# Search among crystals that contain vanadium for a given formation energy

Of 12 crystals that contain vanadium, one is sought whose formation energy comes to -0.91 eV/atom, within 0.04 eV/atom. Each candidate is calculated in turn with LAK in VASP 6.6.1.

Each candidate's mean nearest-neighbour distance, as found in earlier calculations, appears in the table below.

<table>
<tr><th>candidate</th><th>structure</th><th>mean nearest-neighbour distance (Å)</th></tr>
<tr><td>V2WP3</td><td>P-62c</td><td>2.42</td></tr>
<tr><td>Ta2VSi6</td><td>Fmmm</td><td>2.61</td></tr>
<tr><td>HfV2C3</td><td>P-3m1</td><td>2.15</td></tr>
<tr><td>ZrTaV2Ge2</td><td>P4mm</td><td>2.64</td></tr>
<tr><td>NbV2N3</td><td>P-6</td><td>1.98</td></tr>
<tr><td>HfV4N5</td><td>I4/m</td><td>2.01</td></tr>
<tr><td>TiVSi2</td><td>Cmmm</td><td>2.53</td></tr>
<tr><td>TiVCN</td><td>P4/mmm</td><td>2.11</td></tr>
<tr><td>TiVWN3</td><td>Imm2</td><td>2.08</td></tr>
<tr><td>HfTaV2Ge2</td><td>P4mm</td><td>2.64</td></tr>
<tr><td>VAu</td><td>P4/nmm</td><td>2.70</td></tr>
<tr><td>VRu</td><td>CsCl type</td><td>2.62</td></tr>
</table>

Earlier results for crystals that contain vanadium show that those with a larger mean nearest-neighbour distance mostly have a higher formation energy. This guides the choice among the candidates.

For the first candidate, HfV2C3, the formation energy comes out as -0.62 eV/atom. The value is too high. With a smaller mean nearest-neighbour distance of 1.98 Å, NbV2N3 is next and gives -1.16 eV/atom. Drawing a straight line through the last two results gives a mean nearest-neighbour distance of about 2.06 Å. TiVWN3, with 2.08 Å, lies nearest and yields -0.90 eV/atom. The result lies within the tolerance, so this crystal is the one sought. The search took three runs.